## Matching a specified maximum zone-centre phonon frequency without LO shift among crystals of space group P2/m

Target: maximum zone-centre phonon frequency without LO shift of 326 cm⁻¹, tolerance 10 cm⁻¹. Candidates: 10 crystals of space group P2/m. Method: r2SCAN+D3(BJ). Program: the unnamed code. Calculations are made one candidate at a time.

Candidates and their known mean atomic mass:

```
candidate  mean atomic mass (u)
ZrSnS4                       56
ZrSeS                        67
SnSeS                        77
GeSeS                        61
As4Te4SeS                    92
Sb4Te4SeS                   111
Bi4Te4SeS                   146
NaScZn4N4                    39
SiSeS                        46
BiSbTe3                     143
```

For crystals of space group P2/m, earlier results indicate that mean atomic mass and maximum zone-centre phonon frequency without LO shift mostly move in opposite directions: a higher mean atomic mass goes with a lower maximum zone-centre phonon frequency without LO shift. This relation is used to select candidates.

The first candidate is As4Te4SeS. Its maximum zone-centre phonon frequency without LO shift is 229 cm⁻¹. Since the value falls short of the target, the search moves to a lower mean atomic mass. ZrSeS, at 67 u, gives 319 cm⁻¹. The search is complete: the crystal sought has been identified after two runs.